This section determines which pressure brings the density of Al3Ga2P5 (I-4m2) to 3.107 g/cm³ within 0.010 g/cm³, using PET-MAD-S 1.6 in UPET. Calculations are available only at 0, 1.5, 3, 4.5 and 6 GPa.

Beginning at 0 GPa, the calculation returns 3.053 g/cm³. So far the value is too low. It is known that pressure raises the density. The next run accordingly used 3 GPa and obtained 3.162 g/cm³. A straight line through the last two runs reaches the target at about 1.5 GPa. The nearest available setting is 1.5 GPa, which gives 3.110 g/cm³. With this result inside the tolerance, the search is complete.